Finding the strain along [010] under uniaxial stress at which GaIn3N4 (Pm) reaches a target density

We sought the strain along [010] under uniaxial stress at which the density of GaIn3N4 (Pm) reaches 6.505 g/cm³, within 0.004 g/cm³, using MACE-MPA-0 calculations in MACE. Within this study, runs can be made at 0, +1, +2 and +3 % and at no other setting.

Starting from +2 %, we obtain 6.480 g/cm³. At this stage the result was too low. It is known that stretching a crystal usually lowers its density, so 0 % was chosen next, giving 6.537 g/cm³. Linear estimation from the last two results places the target near +1.1 %, so we ran +1 %, which yields 6.508 g/cm³. No further settings were tried, as this value falls within the tolerance. The search thus required three runs.